**AlSb (zinc blende): steering its ionisation energy with the thickness of a film with (110) faces**

The task is to find the thickness of a film with (110) faces at which AlSb (zinc blende) has an ionisation energy of 5.358 eV, within 0.010 eV. Calculations with r2SCAN+D3(BJ), run in VASP, provide the answer. The available runs cover 4.4, 6.6, 8.8 and 11 Å and nothing in between.

A first run at 11 Å returns 5.062 eV.

With the first run at an extreme setting already falling short, the search can move in one direction only. It continues with 8.8 Å and obtains 5.092 eV.

The value moved toward the target without reaching it. Going further on, to 4.4 Å, gives 5.356 eV.

With the target reached within the tolerance, no further runs are needed. In total the search took three runs.